Among 13 crystals that contain zirconium, a crystal with a formation energy of -0.350 eV/atom, within 0.060 eV/atom, was sought. Candidates were calculated one after another using PET-MAD-S 1.6 in UPET. For each candidate, volume per atom was available from earlier calculations and is shown here.

| candidate | structure | volume per atom (Å³) |
|---|---|---|
| Zr3Nb3Ga2 | Pmm2 | 19.0 |
| ZrHfCN | P-6m2 | 12.3 |
| YZrHf2 | P-6m2 | 24.6 |
| ZrTaN2 | P-6m2 | 11.2 |
| ZrHfCN | R3m | 12.4 |
| ZrNbN2 | P-3m1 | 11.5 |
| Zr7C3N4 | R-3m | 12.6 |
| Zr5Ge3PbC3 | P3m1 | 20.9 |
| ZrTi2VC4 | Pmmm | 10.6 |
| Zr8SiCN6 | C2/m | 13.1 |
| Zr3HfRe8 | P3m1 | 17.4 |
| Zr2HfNbS8 | C222 | 22.6 |
| Zr3CN2 | Immm | 12.5 |

Among crystals that contain zirconium, a larger volume per atom had mostly gone with a higher formation energy in earlier results, and the choice was guided by this.

The first calculation, for Zr3HfRe8, gave -0.417 eV/atom. The value was too low. The search moved to a larger volume per atom with Zr5Ge3PbC3 (20.9 Å³), which gave -0.108 eV/atom. A straight line through the last two results put the target at a volume per atom of about 18.2 Å³. Of the remaining candidates, Zr3Nb3Ga2 came nearest, with 19.0 Å³, and it gave -0.264 eV/atom. The search ended without a match. Based on the results so far and the rule that guided the search, the wanted crystal was expected to have a volume per atom between 17.4 Å³ and 19.0 Å³, but none of the untried candidates fell in that range. The closest result was that of Zr3HfRe8, at -0.417 eV/atom.